## Adjusting the share of Cd replaced by Zn to set the density of CdO (P6_3/mmc)

To find the share of Cd replaced by Zn for which the density of CdO (P6_3/mmc) equals 5.642 g/cm³ within 0.050 g/cm³, we run a series of PET-OMat-S calculations in UPET. The calculations are limited to a fixed set of settings, namely 0, 16.7, 50, 83.3 and 100 %.

A first calculation at 0 % yields 6.632 g/cm³. With the first run already at an end of the range and its value too high, there was just one direction left to go. Moving that way to 16.7 % gave 6.492 g/cm³. The last step went the right way but not far enough, so we continue to 83.3 %. It gives 5.882 g/cm³. Going the right way, but not yet far enough, we take the next run at 100 % and obtain 5.676 g/cm³. With the result inside the tolerance around the target of 5.642 g/cm³, the search is complete.